# Screening of crystals that contain silicon for minimum direct gap

The search seeks, among 10 crystals that contain silicon, one with a minimum direct gap of 0.868 eV to within 0.200 eV, calculating each candidate in turn with LDA in GPAW 26.7.0. Before these calculations, the structures were relaxed with PBEsol.

The candidates, with their known mean atomic mass:

| candidate | mean atomic mass (u) |
|---|---|
| Si5Ge (P2/m) | 35.5 |
| Y2SiGeO7 (Cm) | 35.5 |
| Si2GeSnO8 (Pmmm) | 31.3 |
| Y2Si2O7 (C2/m) | 31.5 |
| Zr2SiGeO8 (P3) | 34.3 |
| SiO2 (Cc) | 20.0 |
| SiO2 (P4_32_12) | 20.0 |
| Si3GeO8 (Cmmm) | 23.7 |
| Si3N4 (Fd-3m) | 20.0 |
| BaSi2 (Pnma) | 64.5 |

The choice is guided by earlier results for crystals that contain silicon, in which the minimum direct gap is mostly smaller where the mean atomic mass is higher.

1. The first calculation, of Y2SiGeO7, yields 4.399 eV.
2. Too high, so the search turns to a higher mean atomic mass, choosing BaSi2 (64.5 u), which gives 0.736 eV.

It is thus the crystal sought, found after two runs.